### Biaxial strain in the (001) plane and the density of YPd3Ge (P4mm)

Goal: find the biaxial strain in the (001) plane at which the density of YPd3Ge (P4mm) reaches 8.965 g/cm³, within 0.010 g/cm³. Calculations with PBEsol in GPAW 26.7.0 are used to answer this. Runs can be done at 0, +1, +2 and +3 % only.

A first run is made at +2 % and gives 8.812 g/cm³. Because stretching a crystal usually lowers its density, a value that is too low means stepping toward 0 %. Result: 8.971 g/cm³. Close enough to 8.965 g/cm³. Done after two runs.